Search of crystals of three elements for a specified value of refractive index

This section describes a search among 8 crystals of three elements for one whose refractive index equals 3.409, within 0.040. Each candidate is calculated individually with PBE+D3(BJ) in the unnamed code.

The table below lists the previously calculated band gap for each of the candidates.

| candidate | band gap (eV) |
|---|---|
| Au2IBr (I4_1md) | 1.702 |
| WMoS4 (P-3m1) | 0.781 |
| TaSbC2 (R3m) | 0.745 |
| ZrPI (P3m1) | 1.433 |
| ZrHf2S6 (P-3m1) | 0.737 |
| GeSiC2 (P-6m2) | 1.345 |
| Al2SeS (P-6m2) | 1.198 |
| Au2BrCl (I4_1md) | 1.602 |

For crystals of three elements, previous results indicate that the refractive index is mostly lower where the band gap is larger. The next candidate is chosen on this basis. Au2BrCl is taken as the first candidate. The calculated refractive index is 2.372. The value lies below the target. The search therefore moves to TaSbC2, whose band gap of 0.745 eV is smaller, and obtains 3.411. This crystal meets the criterion, and no further candidates need to be examined.